## Finding the strain along [0001] under uniaxial stress that gives InN (wurtzite) a chosen volume per atom

Using WC in SIESTA, I searched for the strain along [0001] under uniaxial stress at which InN (wurtzite) has a volume per atom of 15.964 Å³, with a tolerance of 0.010 Å³. In practice, runs were possible at the following settings and no others: 0, +0.8, +1.6 and +2.4 %.

The search began with a run at 0 %, giving 15.882 Å³.
It is known that stretching a crystal usually gives it more volume. As the result up to this point was too low, this pointed towards +1.6 %, which gave 16.000 Å³.
A straight line through the last two runs reaches the target at about +1.11 %. The nearest available setting is +0.8 %, which gives 15.941 Å³.
None of the available settings met the tolerance. The target, 15.964 Å³, lies between the results for +0.8 % and +1.6 %, two neighbouring settings, and +0.8 % comes closest with 15.941 Å³. Drawing a straight line between the two results gives an estimate of about +1.11 % for the target.